Looking for a static permittivity of 13.8 within 0.3 among 12 crystals that contain carbon, calculating one candidate at a time with PBEsol in VASP. Below is the band gap per candidate, as found in earlier calculations.

| candidate | band gap (eV) |
|---|---|
| Al4CN2O (I-42m) | 1.854 |
| CsLuC2O6 (C2/c) | 4.298 |
| HfSi4C5 (I-4) | 1.728 |
| CO2 (P3_221) | 6.077 |
| KTeCN (Pbcm) | 2.641 |
| Al2CS (I-42d) | 1.556 |
| CO2 (P4_12_12) | 6.486 |
| Y2C3N6 (C2/m) | 2.356 |
| LiBC (P6_3/mmc) | 0.774 |
| SiC3 (P-4m2) | 1.140 |
| KAlC2O6 (R-3) | 4.644 |
| TiSi3C4 (Amm2) | 1.391 |

For crystals that contain carbon, past results show band gap and static permittivity mostly moving in opposite directions: a larger band gap, a lower static permittivity. That steers the search.

Starting with Al4CN2O: 9.8.

Below target. Next is LiBC, with a smaller band gap (0.774 eV). Result: 17.2.

Linear estimate: a band gap of about 1.270 eV. The nearest remaining candidate is TiSi3C4 at 1.391 eV, which gives 15.3.

From a straight line through the last two results, we'd want a band gap near 1.878 eV. HfSi4C5 comes nearest (1.728 eV) and gives 13.7.

So this crystal is the one the search was after. Done after four runs.